**On the biaxial strain in the (001) plane at which Mo4Se7S (Pm) attains a prescribed effective hole mass**

At what biaxial strain in the (001) plane does the effective hole mass of Mo4Se7S (Pm) come to 0.833 mₑ, within a tolerance of 0.020 mₑ? This is settled by calculations at the LDA level in SIESTA. The calculations start from structures that had been relaxed with r2SCAN+D3(BJ). Calculations are, however, available only at -3, -1.5, 0, +1.5 and +3 %, so the answer must be drawn from these settings alone.

A first calculation at -3 % produces 1.203 mₑ. At the extreme setting tried first, the value came out too high. This leaves only the settings on one side of it, and of these -1.5 % is the next to be tried, yielding 1.057 mₑ. Drawing a straight line through the two most recent results, one expects the target at roughly +0.8 %. At +1.5 %, the nearest available setting, the value is 0.831 mₑ. This falls within the tolerance, and the search concludes after three runs.